Searching among films that contain zinc for a target ionisation energy

Among 12 films that contain zinc, we look for one with an ionisation energy of 5.449 eV, within 0.070 eV. Each candidate is calculated in turn, using PBEsol in GPAW.

We already have the band gap for each candidate from previous calculations:

```
candidate         crystal structure                     film  band gap (eV)
ZnHgSe2(100)                 Pna2_1                    3.6 Å           1.47
Zn3Hg2F10(001)                    –   8 Å, Hg at the surface           2.18
Mg3Zn2O5(001)                  Immm                   22.5 Å           1.39
Zn3TeSe2(10-10)                   –  10 Å, Te at the surface           1.10
MgZnCdTe3(10-10)             P6_3mc                    3.9 Å           2.02
Zn2CdO3(110)                 Cmc2_1                   10.1 Å           0.76
ZnS(11-20)                 wurtzite                    9.5 Å           2.61
CaZnF4(001)                  I4_1/a                    8.2 Å           5.05
ZnPbPF(100)                  P4/nmm                    5.9 Å           0.76
ZnHgS2(11-20)                   R3m                    5.9 Å           1.55
Zn6TeSe3S2(100)                  C2                   11.9 Å           1.63
Zn5SeS4(100)                   Imm2                    7.7 Å           2.35
```

For films that contain zinc, previous results suggest that the ionisation energy is mostly higher where the band gap is larger. The choice is guided by this.

The first candidate is Zn5SeS4(100), with an ionisation energy of 5.980 eV.

That is too high, so next we take a crystal with a smaller band gap: Zn6TeSe3S2(100), whose band gap is 1.63 eV. It gives 5.494 eV.

That matches 5.449 eV within the tolerance, so this crystal is the one sought, found after two runs.